Which of 11 crystals of space group P6_3/mmc that contain carbon has a formation energy of −0.6717 eV/atom, within 0.0200 eV/atom? The formation energy is calculated for one candidate at a time with MACE-MPA-0 in MACE. The volumes per atom of the candidates come from earlier calculations. They are as follows.

| candidate | volume per atom (Å³) |
|---|---|
| Ti2RuC | 12.673 |
| LiBC | 7.672 |
| Nb3C2 | 13.549 |
| Ru2C3 | 9.344 |
| Zr2RuC | 15.703 |
| Hf2Al3C4 | 11.885 |
| Hf2RuC | 15.174 |
| Cr2GeC | 11.019 |
| Hf2PbC | 17.871 |
| Nb2GaC | 14.774 |
| Nb4AlC3 | 13.089 |

For crystals of space group P6_3/mmc that contain carbon, the formation energy mostly falls as the volume per atom rises. Earlier results show this. The choice of the next candidate follows it. First candidate: Nb4AlC3, with a formation energy of −0.5834 eV/atom. Too high. Nb3C2 is chosen next for its larger volume per atom of 13.549 Å³. The result is −0.3805 eV/atom. Nb3C2 did not behave as the rule of thumb expects. Its result went further from the target. So the volume per atom alone does not decide. Since the value is too high, we choose Zr2RuC, with a larger volume per atom of 15.703 Å³. The calculation gives −0.5082 eV/atom. This is too high. A crystal with a larger volume per atom is next: Hf2PbC, with 17.871 Å³. It gives −0.6834 eV/atom. That is close enough to −0.6717 eV/atom. This crystal is the one looked for.